### Screening crystals that contain chromium for a target maximum atomic spin moment

Which of 16 crystals that contain chromium has a maximum atomic spin moment of 3.680 μB, to within 0.100 μB? We calculate the maximum atomic spin moment with PBEsol in VASP, one candidate at a time.

For each candidate, the table lists the volume per atom from earlier calculations.

| candidate | structure | volume per atom (Å³) |
|---|---|---|
| VCrO4 | Cmmm | 9.49 |
| TiCrCuS4 | Imma | 16.78 |
| CrFeNiCu | P4mm | 10.92 |
| LaCrO3 | cubic perovskite | 11.38 |
| Cr4AlS8 | F-43m | 15.44 |
| CrInCuRu | P4mm | 14.72 |
| TiCrN2 | P6_3/mmc | 8.93 |
| Ti4CrN5 | I4/m | 9.12 |
| Ti2CrN3 | P-3m1 | 8.99 |
| Ti3CrN4 | P-6m2 | 9.11 |
| Ta3V2CrC6 | C2/m | 9.86 |
| CsCrI3 | P6_3/mmc | 36.92 |
| CrGe | zinc blende | 20.73 |
| TiCr3Cu2S8 | R-3m | 16.45 |
| CrOsSb3As | Pm | 20.17 |
| CrH12IN4Cl2 | C2/m | 12.90 |

To choose the next candidate, we use a trend seen in earlier results for crystals that contain chromium: where the volume per atom is larger, the maximum atomic spin moment is mostly larger as well.

1. The first candidate is LaCrO3, and its maximum atomic spin moment comes out as 2.601 μB.
2. The result is below the target. We therefore try CrOsSb3As, with a larger volume per atom of 20.17 Å³, and obtain 1.990 μB.
3. Contrary to the rule of thumb, CrOsSb3As took us further from the target. The volume per atom is evidently not the only factor, so we carry on. We fall short of the target, so the next candidate is CsCrI3, with a larger volume per atom of 36.92 Å³. Its result is 3.612 μB.

That is close enough to the target of 3.680 μB, so this crystal is our answer.